The search determines the biaxial strain in the (0001) plane at which the in-plane stress of Zr2MoN3 (P-3m1) reaches 8.7 GPa to within 0.7 GPa, using PET-OMAD-S calculations in UPET 0.3.1. The runs are restricted to -2, -1, +1 and +2 %.

Run one, at -1 %, gives -4.0 GPa. With the current value too low, the search moves to +1 %, because more stretching needs more tensile stress. This setting gives 4.3 GPa. By a straight line through the two latest runs, the target lies at about +2.1 %, so +2 % is next, giving 8.3 GPa. As this lies within the tolerance, no further runs are needed. The search took three runs.